Calculations with PBEsol, run in VASP 6.6.1, are used to find the biaxial strain in the (0001) plane that brings the strain normal to the plane of BaAg5 (P6/mmm) to -1.0 %, allowing 0.2 % either way. Only certain settings are open to the calculations here, namely -1.6, -0.8, +0.8 and +1.6 %.

Starting at +1.6 %, we obtain -1.9 %. So far the value is too low. Since a crystal that is stretched in a plane usually gets thinner across it, the next setting to try is +0.8 %, which gives -1.0 %. Close enough to the target of -1.0 %, that result ends the search.